Matching a target ionisation energy within films with (11-20) faces

Which of 14 films with (11-20) faces has an ionisation energy of 5.688 eV, within 0.070 eV? The ionisation energy is calculated with LDA in CP2K, one candidate at a time. Before these calculations, the structures had been relaxed with a different method, PBEsol. Earlier calculations have already determined the band gap of each candidate. These values are listed here.

| candidate | crystal structure | film | band gap (eV) |
|---|---|---|---|
| Al3In2Sb5(11-20) | R3m | 8.9 Å | 0.75 |
| Ca2SbCl(11-20) | P3m1 | 6.9 Å | 0.87 |
| CdHg2S3(11-20) | P3m1 | 8.3 Å | 0.95 |
| Hg5Se2S3(11-20) | R3m | 6.4 Å | 1.06 |
| MnHgTeSe(11-20) | P3m1 | 6.6 Å | 0.24 |
| AlGa3As3P(11-20) | R3m | 7.9 Å | 1.01 |
| SiGeSn2(11-20) | R3m | 4.3 Å, H-capped | 1.81 |
| Si2GeC(11-20) | P3m1 | 3.4 Å | 0.60 |
| Ga2AsN(11-20) | R3m | 5.4 Å | 0.30 |
| NaSnN(11-20) | P6_3mc | 8.3 Å | 0.59 |
| MgO(11-20) | wurtzite | 8.3 Å | 2.78 |
| Zn3Hg2S5(11-20) | – | 8 Å, S at the surface | 1.48 |
| InBP2(11-20) | R3m | 7.3 Å | 0.55 |
| AlGaPN(11-20) | P3m1 | 3.5 Å | 2.41 |

Among films with (11-20) faces, earlier results show a common trend: the larger the band gap, the higher the ionisation energy, in most cases. This trend directs the search.

1. We start with Zn3Hg2S5(11-20), which gives 5.953 eV.
2. A candidate with a smaller band gap should bring the value down. The next one is AlGa3As3P(11-20), whose band gap is 1.01 eV, and it gives 5.224 eV.
3. Linear estimate from the last two results: the target should lie at a band gap near 1.31 eV. The closest remaining candidate is Hg5Se2S3(11-20), with 1.06 eV. Its result is 5.723 eV.

This crystal is the one sought, and the search ends.